## Finding the pressure at which H4CSN2 (Pnma) reaches a target lattice parameter a

Calculations with rVV10 in the unnamed code are used to determine the pressure at which the lattice parameter a of H4CSN2 (Pnma) equals 6.979 Å, within a tolerance of 0.050 Å. Each run must use one of the following settings: 0, 1.5, 3 and 4.5 GPa.

At 0 GPa, the calculation yields 7.412 Å. Because the current value is too high and pressure usually shortens the lattice parameters, the setting is moved accordingly. The run at 3 GPa gives 6.838 Å. The runs at 0 GPa and 3 GPa fall on either side of the target, so we continue at 1.5 GPa and obtain 7.072 Å. The results for the neighbouring settings 1.5 GPa and 3 GPa enclose the target of 6.979 Å, but both miss the tolerance. Of the two, 1.5 GPa is closer, at 7.072 Å. A linear fit between them suggests that the target would be met at about 2.1 GPa.